The target is a volume per atom of 21.565 Å³ (within 0.080 Å³) for Si9Ge (R3m). Calculations with SevenNet-0 in SevenNet 0.13.0 locate the required biaxial strain in the (0001) plane. The accessible settings are limited to -3, -1.5, 0, +1.5 and +3 %.

At 0 %, the initial calculation yields 20.682 Å³. The value so far is too low. Since stretching a crystal usually gives it more volume, the next run uses +1.5 % and gives 21.088 Å³.

Linear estimation from the last two points suggests about +3.3 %, so +3 % is run next, yielding 21.515 Å³. Since this matches the target of 21.565 Å³ within the tolerance, no further runs are needed.

For reference, each run is given below in chronological order.

```json
[
  {"strain (%)": 0, "volume per atom (Å³)": 20.682},
  {"strain (%)": 1.5, "volume per atom (Å³)": 21.088},
  {"strain (%)": 3, "volume per atom (Å³)": 21.515}
]
```